The aim is to find, among 11 crystals that contain titanium, a crystal whose band gap is 2.5 eV within 0.1 eV. Each candidate is calculated in turn with r2SCAN+D3(BJ) in the unnamed code. Before these calculations, all structures had been relaxed with r2SCAN. Each candidate comes with a known mean atomic mass:

```
candidate           mean atomic mass (u)
TiGeN2O (Cc)                       32.90
ZrHf2TiN4 (C2/m)                   69.01
TiVSiC (R3m)                       34.73
La3Ti2N3O4 (I-4m2)                 51.54
TiGeO4 (Pmn2_1)                    30.75
ZrTi2VN4 (C2/m)                    36.74
ZrTiO4 (C2/m)                      33.85
TiO2 (C2/m)                        26.62
HfTi2VO8 (Pmm2)                    37.76
ZrHfTi2N4 (C2/m)                   52.68
ZrHfTi2O8 (Pmm2)                   41.12
```

Among crystals that contain titanium, a higher mean atomic mass mostly goes with a smaller band gap, according to earlier results. The choice of candidate follows this. HfTi2VO8 comes first. Its band gap is 0.0 eV. Too low, so the search moves to a lower mean atomic mass. TiO2, at 26.62 u, gives 3.2 eV. A straight line through the last two results puts the target at a mean atomic mass of about 29.06 u. Of those left, TiGeO4 comes nearest (30.75 u), and it gives 2.1 eV. The results and the rule behind the search point to a mean atomic mass between 26.62 u and 30.75 u, and none of the untried candidates lies within that range. Of the crystals computed in three runs, TiGeO4 came closest, at 2.1 eV.